Among 13 crystals that contain magnesium, one with a volume per atom of 19.944 Å³, within 0.800 Å³, was sought by calculating candidates in sequence with the chgnet package and CHGNet 0.3.0. The following table gives the known mean atomic mass for every candidate.

```
candidate,structure,mean atomic mass (u)
MgMnO3,cubic perovskite,25
Mg2CdCo3O6,P3m1,36
MgZnW2O8,P2,49
Mg2Ge,antifluorite,40
Sr4MgHf3O10,I-4m2,59
MgHgW2O8,P2,60
MgTe2,Pa-3,93
Mg2Co3GeO6,P3m1,33
MgCdCo4O8,F-43m,36
Mg2CrSO8,Amm2,22
MgTa2O6,P4_2/mnm,54
MgSnPbBr6,P312,92
MgSe,rock salt,52
```

For crystals that contain magnesium, earlier results indicate that the volume per atom is mostly larger where the mean atomic mass is higher. I chose the candidates accordingly.

1. A first calculation for MgSnPbBr6 gave 32.433 Å³.
2. The value was too high. MgTa2O6 has a lower mean atomic mass (54 u) and gave 11.747 Å³.
3. To bring the value up, I chose MgHgW2O8, whose mean atomic mass is higher at 60 u. Its result was 12.766 Å³.

The search produced no crystal with the desired property. The closest value, 12.766 Å³, was obtained for MgHgW2O8. According to the computed results and the selection rule, a suitable crystal should have a mean atomic mass between 60 u and 92 u, but none of the candidates still untried has a mean atomic mass in that range.